## Which pressure gives ZrSi3Ge2C2 (R3m) the desired mean nearest-neighbour distance

Target: a mean nearest-neighbour distance of 2.127 Å for ZrSi3Ge2C2 (R3m), within 0.002 Å. Setting: pressure. Method: PET-OMAD-S in UPET. Calculations are available only at 0, 2.5, 5 and 10 GPa.

The first run, at 2.5 GPa, gives 2.115 Å.

The value so far is too low. Since pressure usually brings the atoms closer together, the next run uses 0 GPa. It gives 2.126 Å.

The result lies within the tolerance. The search ends after two runs.